We look for the pressure at which BaSrZr2S6 (P-6m2) has a volume per atom of 24.12 Å³, within 0.05 Å³. The runs use PET-MAD-S 1.6 in UPET 0.3.1. Only the following settings are available for calculation: 0, 0.5, 1 and 2 GPa.

At 0 GPa, the first run yields 25.15 Å³. With the value too high, the next setting is chosen on the side indicated by physics: pressure lowers the volume per atom. This gives 0.5 GPa, with the result 24.87 Å³. A straight line through the last two runs reaches the target at about 1.84 GPa. The nearest available setting is 2 GPa, which gives 24.09 Å³. The tolerance is met, so no further run is needed.